The question was which of 10 crystals of three elements had a minimum direct gap of 1.8 eV, within 0.1 eV. I calculated the minimum direct gap for one candidate at a time with LAK in VASP 6.6.1. All structures had been relaxed with r2SCAN first, and the calculations here were done on those.

The table below gives the known mean atomic mass of each candidate.

```
candidate     structure  mean atomic mass (u)
CrBiO3              R3c                    62
Zn2BeS3            P3m1                    39
HfSi5N8             I-4                    31
YPtSb      half-Heusler                   135
Mg5Te4S             R3m                    66
SiGe3O8            P2/m                    31
Pb2TeS             R-3m                   144
Y3InN4             R-3m                    55
KBrO3               R3m                    33
TiCoBi     half-Heusler                   105
```

Among crystals of three elements, earlier results showed mean atomic mass and minimum direct gap mostly moving in opposite directions: a higher mean atomic mass usually meant a smaller minimum direct gap. This guided the choice.

1. My first pick was Zn2BeS3, with a result of 3.9 eV.
2. Since the value was too high, I went for TiCoBi, with a higher mean atomic mass of 105 u. It came out at 1.9 eV.

Since that was close enough to 1.8 eV, this crystal was the one sought.